**Finding the strain along [100] under uniaxial stress that sets the uniaxial stress of TaCoIrRu (Pmmm)**

The goal is a uniaxial stress of −2.2 GPa for TaCoIrRu (Pmmm), within 0.4 GPa. We vary the strain along [100] under uniaxial stress and calculate with LDA in VASP. Calculations are available only at -1.6, -0.8, +0.8 and +1.6 %.

The first run, at +0.8 %, gives 2.0 GPa.

So far the value is too high. The next setting is −0.8 %, chosen because more stretching needs more tensile stress. It gives −2.0 GPa.

It matches the target of −2.2 GPa within the tolerance. No further runs are needed.